The mean nearest-neighbour distance of Ta3NbC4 (Cmmm) should come to 2.2339 Å, within 0.0009 Å. The question is which biaxial strain in the (001) plane achieves this. Runs with PBEsol in GPAW are used to find out. Settings are fixed in advance. They are 0, +1, +2 and +3 %, and runs are possible at these only.

The opening run uses +1 %. It yields 2.2251 Å. So far the result is too low. Since stretching a crystal usually moves its atoms apart, the search moves to +3 %. That run gives 2.2340 Å. The result meets the target of 2.2339 Å within the tolerance. The search stops after two runs. Exactly 2.2339 Å would lie at about +2.98 %. This follows from interpolation between the runs.